Finding the share of Al replaced by Ga at which AlInAs2 (P-4m2) reaches a chosen mean nearest-neighbour distance

For AlInAs2 (P-4m2), the question is what share of Al replaced by Ga gives a mean nearest-neighbour distance of 2.5459 Å, within 0.0007 Å. Runs at different settings were calculated in UPET with PET-OMat-S. It should be kept in mind that runs are possible only at 0, 25, 50, 75 and 100 %.

Starting at 100 %, the calculated value is 2.5568 Å. Since the first result was too high and it came from the setting at the very end of the range, the search had to move in the only direction left. This led to 75 %, which gave 2.5513 Å. The last two results suggest, using a straight line, that the target lies at about 50 %. The run at 50 %, the nearest available setting, gives 2.5462 Å. The result is within the tolerance, so the search is complete after three runs.